For Ni3Pt (Cu3Au type), we search for the pressure that gives a lattice parameter a of 3.6183 Å within 0.0020 Å. The runs use PBE in the unnamed code. Calculations are available only at 0, 2, 4, 6 and 8 GPa.

We start at 0 GPa. This gives 3.6549 Å. Because pressure usually shortens the lattice parameters, a result that is too high points to 2 GPa. That setting gives 3.6435 Å. A straight line through the last two runs reaches the target at about 6.4 GPa. The nearest available setting is 6 GPa. It gives 3.6222 Å. The value moved the right way but not far enough. Going on to 8 GPa gives 3.6122 Å. Results for 6 GPa and 8 GPa enclose the target of 3.6183 Å. These settings are neighbours, and both miss the tolerance. The best result is 3.6222 Å, for 6 GPa. Interpolating linearly gives an estimate of about 6.8 GPa.

Below, the runs appear in the order in which they were carried out.

```
pressure (GPa)   a (Å)
0               3.6549
2               3.6435
6               3.6222
8               3.6122
```